Which of these 15 crystals of three elements has a density of 4.473 g/cm³, within 0.200 g/cm³? To find out, we calculate the density candidate by candidate, with AM05 in Quantum ESPRESSO.

For every candidate the mean atomic mass is known in advance, as listed below.

| candidate | mean atomic mass (u) |
|---|---|
| Lu2SO2 (P-3m1) | 82.8 |
| BaSiO3 (Amm2) | 42.7 |
| LaNbO4 (P-4m2) | 49.3 |
| CaZn2O3 (I-4m2) | 36.5 |
| Zr3HfSe8 (P-43m) | 90.3 |
| ZnSiN2 (P3m1) | 30.4 |
| Sc2InN3 (P-3m1) | 41.1 |
| TiNbN2 (P-6m2) | 42.2 |
| Sc3AlN4 (C2/m) | 27.2 |
| Na3TeF (Pm-3m) | 43.1 |
| ZnAuAs (half-Heusler) | 112.4 |
| YAlN2 (P3m1) | 36.0 |
| Al2CuAg (P-3m1) | 56.3 |
| ScInO3 (R-3) | 41.6 |
| YAlN2 (P4/mmm) | 36.0 |

Earlier results for crystals of three elements show that those with a higher mean atomic mass mostly have a higher density. We use this to guide the choice of candidates.

The first candidate is Sc2InN3, and its density comes out as 5.873 g/cm³. Since the value is too high, the next candidate should have a lower mean atomic mass. We take Sc3AlN4, with 27.2 u, which gives 4.299 g/cm³. That matches the target of 4.473 g/cm³, so this is the crystal we wanted, and the search is complete after two runs.